At which strain along [100] under uniaxial stress does the mean nearest-neighbour distance of W2MoO9 (Cmmm) reach 1.926 Å, within 0.001 Å? PET-OMat-S calculations in UPET answer this. Calculations are available only at -2, -1, 0, +1 and +2 %.

Starting at +1 %, the run gives 1.923 Å.

The value so far is too low. Since stretching a crystal usually moves its atoms apart, the next run uses +2 %, which gives 1.926 Å. The result meets the target of 1.926 Å within the tolerance. The search is complete.